Determination of the pressure that yields a prescribed elastic constant C12 in OsO2 (rutile)

A sequence of runs with PET-OMAD-S in UPET 0.3.1 is carried out to identify the pressure at which the elastic constant C12 of OsO2 (rutile) equals 294 GPa within 2 GPa. The settings considered here are restricted to 0, 2.5, 5 and 7.5 GPa.

The first run, at 0 GPa, yields 280 GPa.

The first calculation used the setting at one end of the range and gave a value below the target. The search was accordingly restricted to the remaining side, where 5 GPa yielded 304 GPa.

From a straight line through the two most recent results, the target is expected at about 2.9 GPa. The run is made at 2.5 GPa, the nearest available setting, and gives 293 GPa.

With this value, the target of 294 GPa is met within the tolerance, so the search was ended after three runs.